At which biaxial strain in the (001) plane does the mean nearest-neighbour distance of LaAlGe (I4_1md) come to 2.728 Å, within 0.002 Å? We answer this with calculations using PET-OMAD-S in UPET. Runs are possible only at 0, +1.2, +2.4 and +3.6 %, and the search therefore stays within this set.

We start at 0 % and obtain 2.731 Å. With the first setting at the edge of the range and its value too high, the search has only one direction to go. It proceeds to +1.2 %, which gives 2.723 Å. The target of 2.728 Å lies between the results for the neighbouring settings 0 % and +1.2 %, but neither result falls within the tolerance. The closest is 0 % with 2.731 Å. A straight line between the two results reaches the target at about +0.4 %.